We looked for the biaxial strain in the (0001) plane that brings the strain normal to the plane of GaIn3Se3S (P3m1) to 0.77 %, with a tolerance of 0.10 %, using PBE+D3(BJ) in VASP 6.6.1. Our choice was restricted to the settings we could actually run, which were -2.4, -1.2, +1.2 and +2.4 %.

The run at +2.4 % comes out at −1.53 %. Since a crystal that is stretched in a plane usually gets thinner across it and our value was too low, it made sense to try −1.2 % next. That run gave 0.74 %. That lies within the tolerance of the target, so no more runs are needed.